Finding the strain along [001] under uniaxial stress that gives NaTaO3 (cubic perovskite) a chosen transverse strain

For NaTaO3 (cubic perovskite), the transverse strain should reach 0.22 %, within 0.04 %. The strain along [001] under uniaxial stress needed is found with PBE in CP2K. The choice is limited to -3, -1.5, +1.5 and +3 %, since runs are possible only there.

The first result, at -3 %, is 0.44 %. The value so far is too high. Since a crystal that is stretched in one direction usually shrinks across it, the next setting is +1.5 %, which gives -0.21 %. A straight line through the last two runs reaches the target at about -1.5 %. The nearest available setting, -1.5 %, gives 0.22 %. This is within the tolerance, so the search ends after three runs.

The complete set of runs, in chronological order, is given in the table.

```
strain (%)  transverse strain (%)
-3                           0.44
1.5                         -0.21
-1.5                         0.22
```